**Determination of the biaxial strain in the (001) plane at which Mg10GaTl (C2) attains a prescribed mean nearest-neighbour distance**

The aim is to find the biaxial strain in the (001) plane that brings the mean nearest-neighbour distance of Mg10GaTl (C2) to 3.045 Å, within 0.006 Å. This is done by a sequence of calculations with SevenNet-l3i5 in SevenNet 0.13.0. The settings open to calculation are restricted to -4.5, -3, -1.5 and 0 %.

At 0 %, the first run yields 3.110 Å. Because the current result is too high and stretching a crystal usually moves its atoms apart, the search proceeds to -1.5 %. The value found there is 3.096 Å.

A further step in the same direction is needed, and the run at -3 % gives 3.048 Å. The deviation from the target of 3.045 Å is within the tolerance, so the search stops here, after three runs in all.